Here 12 crystals that contain phosphorus are screened for a formation energy of -0.248 eV/atom, within 0.020 eV/atom. The formation energy of each candidate is computed separately with MACE-MPA-0+D3(BJ) in MACE. The table below lists the volume per atom for each candidate. The values come from earlier calculations.

```json
[
  {"candidate": "B6PN5", "structure": "P-6m2", "volume per atom (Å³)": 9.8},
  {"candidate": "Al4InSb4P", "structure": "I-4", "volume per atom (Å³)": 27.6},
  {"candidate": "GaInP2", "structure": "P3m1", "volume per atom (Å³)": 23.1},
  {"candidate": "BaSrP4O12", "structure": "P2/m", "volume per atom (Å³)": 11.3},
  {"candidate": "InP", "structure": "wurtzite", "volume per atom (Å³)": 25.9},
  {"candidate": "In3AsP2", "structure": "I-4m2", "volume per atom (Å³)": 26.8},
  {"candidate": "Zn2PCl", "structure": "P3m1", "volume per atom (Å³)": 22.3},
  {"candidate": "GePTe3", "structure": "R-3", "volume per atom (Å³)": 28.0},
  {"candidate": "Al5InP6", "structure": "P3m1", "volume per atom (Å³)": 21.1},
  {"candidate": "In3AsP2", "structure": "Cc", "volume per atom (Å³)": 26.7},
  {"candidate": "ScGaIn2P4", "structure": "P3m1", "volume per atom (Å³)": 24.4},
  {"candidate": "Al4As3P", "structure": "P-43m", "volume per atom (Å³)": 22.1}
]
```

For crystals that contain phosphorus, earlier results link volume per atom and formation energy. Those with a larger volume per atom mostly have a higher formation energy. This relation guides the choice.

1. The first calculation is for InP. It yields a formation energy of -0.174 eV/atom.
2. The result is above the target. The next candidate, GaInP2, has a smaller volume per atom of 23.1 Å³ and gives -0.255 eV/atom.

With this result, the target of -0.248 eV/atom is met within the tolerance. The crystal sought has thus been found.